To find the pressure that brings the volume per atom of Ag3Sb (Cu3Au type) to 15.87 Å³ (within 0.10 Å³), I ran a series of LDA calculations with VASP 6.6.1. For this one, runs can be done at 0, 5, 10, 15 and 20 GPa and nowhere in between.

A first calculation at 0 GPa comes out at 17.97 Å³. At this point the result is too high. The physics helps here: pressure lowers the volume per atom. So 10 GPa is the sensible next step, and it returns 16.73 Å³. From the last two results, a straight line hits the target at roughly 16.9 GPa. The nearest setting, 15 GPa, gives 16.27 Å³. A straight line through the last two runs reaches the target at about 19.3 GPa. The nearest available setting is 20 GPa, which gives 15.87 Å³. That meets the target within the tolerance, and the search ends here.